This search looks for the strain along a shortest lattice vector under uniaxial stress that brings the mean nearest-neighbour distance of TiSn2Se6 (single layer) to 2.6586 Å within 0.0020 Å, using CP2K with PBE. Only the following settings are available for runs: -3, -1.5, 0, +1.5 and +3 %.

To begin, we calculate at -1.5 %. The result is 2.6521 Å. The result so far is too low. Since stretching a crystal usually moves its atoms apart, the next run moves to +1.5 %, which gives 2.6717 Å. Drawing a straight line through the last two points puts the target near -0.5 %. We run at 0 %, the closest setting we can use, and get 2.6580 Å. This meets the target within the tolerance. The search took three runs in total.